Target: an ionisation energy of 4.136 eV, within 0.070 eV, among 11 films with (11-20) faces. Candidates are computed one by one using PBEsol in GPAW.

From earlier calculations, the candidates have the following band gaps:

| candidate | crystal structure | film | band gap (eV) |
|---|---|---|---|
| Hf2NiPtGe2(11-20) | R3m | 4.2 Å | 0.247 |
| Al3InN4(11-20) | P3m1 | 6.4 Å | 1.509 |
| MgCdS2(11-20) | – | 8 Å, S at the surface | 2.372 |
| InBAs2(11-20) | R3m | 7.6 Å | 0.451 |
| B3BiSbAs(11-20) | P3m1 | 7.3 Å | 0.159 |
| CaLi4MgSi2(11-20) | R3m | 11.2 Å | 0.202 |
| MgHgSe2(11-20) | R3m | 8.6 Å | 1.393 |
| NaBiTe2(11-20) | R3m | 5.2 Å | 1.023 |
| AlGaSbAs(11-20) | P3m1 | 8.4 Å | 1.158 |
| AlIn2Sb3(11-20) | P3m1 | 4.5 Å | 1.175 |
| WSiC2(11-20) | P3m1 | 7.7 Å | 0.000 |

Following earlier results for films with (11-20) faces, in which a larger band gap mostly came with a higher ionisation energy, the choice is made accordingly.

1. For MgCdS2(11-20), the first candidate, the result is 6.303 eV.
2. Above the target, hence Hf2NiPtGe2(11-20) next, whose band gap of 0.247 eV is smaller. Result: 4.143 eV.

That is within tolerance. This crystal is the one looked for, and the search ends.